The aim here is to find the share of Pd replaced by Ni that gives Pd4SiGe3 (P2_1/m) a transverse speed of sound of 2.412 km/s, within 0.020 km/s. All runs use PET-OMat-S, in UPET. Values can be obtained at 25, 62.5, 75 and 100 %, but not in between.

The first setting is 100 %. It gives 2.703 km/s. Too high a result at the end of the range leaves only one direction open. The first run gave such a result. The next run therefore uses 62.5 %. It yields 2.417 km/s. This meets the target of 2.412 km/s within the tolerance. The search is complete.